**The biaxial strain in the (001) plane that brings MgO (rock salt) to a chosen longitudinal speed of sound**

Which biaxial strain in the (001) plane puts the longitudinal speed of sound of MgO (rock salt) at 9.61 km/s, allowing 0.01 km/s either way? Runs with PBEsol in Quantum ESPRESSO provide the answer. The calculations could be run only at -1.5, -1, -0.5 and 0 %.

The first run, at 0 %, gives 9.53 km/s. Starting at one end of the range gave a value below the target. The search can now only go in one direction. It continues with -0.5 %. The result there is 9.61 km/s. The value falls within the tolerance. With two runs, the search is complete.